Among 9 crystals that contain lutetium, a crystal with a band gap of 3.8 eV, within 0.1 eV, was sought. Candidates were calculated one after another using optB88-vdW in VASP. The crystal structures had been relaxed with PBEsol before these calculations.

Each candidate is listed below with its mean atomic mass, which was known before the search.

| candidate | structure | mean atomic mass (u) |
|---|---|---|
| LuYAl2O6 | P4/mmm | 41.4 |
| LuAgS2 | I4_1/amd | 86.7 |
| Lu2NbVO8 | I-4 | 51.8 |
| Lu2Pb2O7 | C2/m | 79.7 |
| Lu2Sn2O7 | C2/m | 63.6 |
| LuScSi2O7 | C2 | 35.3 |
| Lu2Si2O7 | C2/m | 47.1 |
| BaLuIO2 | Cmcm | 94.2 |
| Lu2C2O7 | C2/m | 44.2 |

In earlier results for crystals that contain lutetium, a smaller band gap was mostly found where the mean atomic mass was higher. This trend guided the search.

Lu2Si2O7 was calculated first and gave 4.8 eV. The result was above the target, so the next candidate had a higher mean atomic mass. This was Lu2Sn2O7 (63.6 u), which gave 2.6 eV. The last two results, joined by a straight line, suggested a mean atomic mass of about 54.6 u. The next run was therefore for Lu2NbVO8, at 51.8 u, and gave 2.7 eV. Outcome of the search: no match. Following the results and the rule used to choose candidates, the mean atomic mass of the wanted crystal was expected to lie between 47.1 u and 51.8 u. No untried candidate was in that window. The closest value, 4.8 eV, came from Lu2Si2O7.